At what biaxial strain in the (0001) plane does Ge3N4 (P6_3/m) reach a volume per atom of 12.026 Å³, to within 0.030 Å³? I run PET-MAD-S 1.6 calculations in UPET 0.3.1 to answer that. Keep in mind that the setup allows -1.5, -0.75, 0, +0.75 and +1.5 % and nothing else.

Starting at +0.75 %, I get a value of 12.452 Å³. So far the value comes out too high. I choose -0.75 % next because stretching a crystal usually gives it more volume, and it gives 12.172 Å³. From the last two runs, a linear estimate gives about -1.53 %. The nearest available setting is -1.5 %, and there I get 12.034 Å³. This meets the target 12.026 Å³ within the tolerance, so no further runs are needed.